We look for the pressure that brings the density of W3MoSi8 (C2/m) to 9.04 g/cm³, allowing a deviation of 0.02 g/cm³. The runs are PET-OMat-S calculations carried out in UPET 0.3.1. Calculations are available only at 0, 2.5, 5 and 10 GPa, so the answer has to be chosen from among these settings.

The first run, at 0 GPa, gives 8.84 g/cm³. As the value we have is too low, we use the fact that pressure raises the density to decide where to go next. This points to 5 GPa, for which the calculation gives 9.04 g/cm³. This meets the target of 9.04 g/cm³ within the tolerance, which ends the search.